**Determination of the share of S replaced by Te that sets the formation energy of HfSO5 (Pnma)**

This section determines the share of S replaced by Te for which HfSO5 (Pnma) has a formation energy of −1.98 eV/atom, with a tolerance of 0.02 eV/atom. The calculations were done with Quantum ESPRESSO 7.5 at the PBE level. Calculations are available only at the following settings: 0, 25, 50 and 75 %.

At 75 %, the calculated value is −1.88 eV/atom. Starting from an end setting gave a result that is too high. The search therefore proceeds in the one direction left open, to 50 %, where the result is −1.97 eV/atom. This is within the tolerance, and the search ends.